For Co3RuSi8 (C2/m), a lattice parameter a of 12.65 Å is targeted, with a tolerance of 0.01 Å. The pressure is varied, and each setting is calculated with MACE-MPA-0 in MACE. Runs could be carried out at 0, 1.5, 3, 4.5 and 6 GPa and at no other setting.

A first calculation is made at 0 GPa. It yields 12.74 Å. The value obtained so far was too high. It is known that pressure usually shortens the lattice parameters. The next run therefore used 3 GPa, on the side this points to. It gave 12.68 Å.

Drawing a straight line through the last two points places the target near 4.5 GPa. At 4.5 GPa, the nearest setting, the result is 12.65 Å. The result meets the target of 12.65 Å within the tolerance. No further run is needed, and the search ends after three runs.